Goal: a volume per atom of 15.31 Å³ (within 0.02 Å³) for TaAl3 (I4/mmm), reached by changing the biaxial strain in the (100) plane. Calculations were done with r2SCAN in the unnamed code. Calculations could be set up at -1.5, -1, -0.5 and 0 % and at no other settings.

The search began at 0 %. The result was 15.64 Å³. Because stretching a crystal usually gives it more volume and the last result was too high, the next setting followed directly: −0.5 %. Its run gave 15.53 Å³. Following a straight line through the last two points, the target should be reached near −1.50 %. We used −1.5 %, the nearest available setting, and obtained 15.31 Å³. That result met the target of 15.31 Å³, and no further runs were made.